We search for the uniaxial strain along z at which the pressure of SnTe (rock salt) equals −1.02 GPa within 0.03 GPa, using r2SCAN in the unnamed plane-wave code. Runs can only be done at +0.5, +1, +1.5, +2, +2.5 and +3 %. Nothing in between is available.

At +1 %, the first calculation yields −0.42 GPa. So far the result is too high. It is known that stretching a crystal lowers the pressure in it. This points to +2.5 % as the next setting, and it gives −0.95 GPa. Not far enough yet, so the search moves on to +3 %, which gives −1.11 GPa. Settings +2.5 % and +3 % are neighbours, and their results enclose −1.02 GPa. Both miss the tolerance. The best available choice is +2.5 %, giving −0.95 GPa, while a straight line between the two results crosses the target at about +2.72 %.

The table lists all runs described above, in the order in which they were made.

| strain (%) | pressure (GPa) |
|---|---|
| 1 | −0.42 |
| 2.5 | −0.95 |
| 3 | −1.11 |